At what biaxial strain in the (001) plane does the strain normal to the plane of Si3N4 (Fd-3m) reach 1.383 %, within 0.200 %? We answer this with calculations using PET-OMat-S+D3(BJ) in UPET. Only the following settings are available for runs: -2.4, -1.2, +1.2 and +2.4 %.

We begin at -1.2 % and obtain 0.885 %. At this stage the value is too low. Physics helps with the next step: a crystal that is stretched in a plane usually gets thinner across it. We therefore choose -2.4 %, which gives 1.670 %. The available settings -2.4 % and -1.2 % are neighbours, and the target of 1.383 % lies between their results, yet neither result is within the tolerance. The closest of the two is -2.4 %, with 1.670 %. A straight line between the two results reaches the target at about -2.0 %.